The aim is to find the biaxial strain in the (010) plane that gives Si2GeSnO8 (Imm2) a band gap of 3.2 eV, within 0.1 eV. This is worked out with a series of calculations using PBEsol in VASP 6.6.1. Runs are possible at -2, -1, 0, +1 and +2 %, and at no other settings.

At 0 %, the first calculation comes out at 2.6 eV. That is too low, and a single run does not show which way to go, so the next run is at −1 %. It gives 2.9 eV. The linear estimate from the last two runs is about −2.0 %. The nearest setting to that is −2 %, and the run there gives 3.2 eV. That is within the tolerance, so the search ends here after three runs.